The task is to find the biaxial strain in the (001) plane at which SrF2 (fluorite) has a lattice thermal conductivity at 300 K of 6.5 W/(m K), to within 0.2 W/(m K). I use PET-OMat-S in UPET 0.3.1 for the runs. In this workflow I am limited to the settings -2.4, -1.6, -0.8 and 0 %.

The run at 0 % comes first and gives 6.1 W/(m K).

Because the first run, at the end of the range, gave a value that was too low, I could only move in one direction. I chose -0.8 % and obtained 7.2 W/(m K). This search found no setting within the tolerance. The target, 6.5 W/(m K), lies between the results of the neighbours -0.8 % and 0 %. I keep 0 % as the closest, with 6.1 W/(m K), and a linear estimate between the two gives about -0.29 %.